We wanted to find the pressure at which LaHfNO2 (Pmma) had a density of 9.061 g/cm³, give or take 0.020 g/cm³. For that we ran PBEsol in VASP 6.6.1. Only the settings 0, 2.5, 5 and 7.5 GPa are admissible for the calculations.

Our first try was at 0 GPa, which came out at 8.740 g/cm³. At this point the value was too low. We knew that pressure raises the density, so we moved to 2.5 GPa, which gave 8.857 g/cm³.

A straight line through the last two runs reached the target at about 6.9 GPa. The nearest setting available was 7.5 GPa, and it gave 9.074 g/cm³. That landed within the tolerance, which ended the search.